**Searching crystals that contain zirconium for a crystal with a wanted effective electron mass**

This search covers 13 crystals that contain zirconium and targets an effective electron mass of 0.242 mₑ within 0.060 mₑ. The effective electron mass is calculated for each candidate in turn, with PBE in Quantum ESPRESSO. All structures had been relaxed with PBEsol before these calculations.

Earlier calculations give the band gap of each candidate, listed below.

| candidate | structure | band gap (eV) |
|---|---|---|
| Zr2HfSnS8 | I-4 | 0.9 |
| Zr3Si3N8 | R3 | 2.5 |
| ZrTiO4 | P2_1/m | 3.1 |
| CaZr2SnO6 | P4/mmm | 2.7 |
| ZrHfSiGeO8 | I-4 | 4.4 |
| ZrHfPb2O6 | Fm-3m | 2.5 |
| ZrGeO4 | P-42_1m | 2.6 |
| ZrHfSi2O8 | I-4m2 | 4.9 |
| ZrHf4SnO12 | I222 | 4.0 |
| Zr3Hf2O10 | C2/m | 3.5 |
| Ba2ZrHfO6 | P4/mmm | 3.4 |
| Zr3HfS8 | P-4m2 | 0.8 |
| ZrHfSn2O6 | Fm-3m | 1.8 |

In earlier results for crystals that contain zirconium, candidates with a larger band gap were mostly those with a larger effective electron mass. This informs which one we try next.

Our first calculation, for Zr3Hf2O10, yields 0.870 mₑ. The result is above the target. Next is ZrHfSn2O6, with a smaller band gap of 1.8 eV, giving 0.249 mₑ. That matches the target of 0.242 mₑ, so this is the crystal sought.